This section finds the pressure at which Li2TaNbO6 (R3) has a band gap of 4.09 eV, within 0.01 eV. The runs use rev-vdW-DF2 in CP2K 2026.2. All structures had first been relaxed with PBE. The available runs are limited to 0, 2.5, 5, 7.5 and 10 GPa.

The search starts at 0 GPa. This gives 4.12 eV.

Too high a result at the end of the range leaves only one direction open. The first run gave such a result. The next run therefore uses 5 GPa. It yields 4.09 eV.

This is within the tolerance. The search ends here.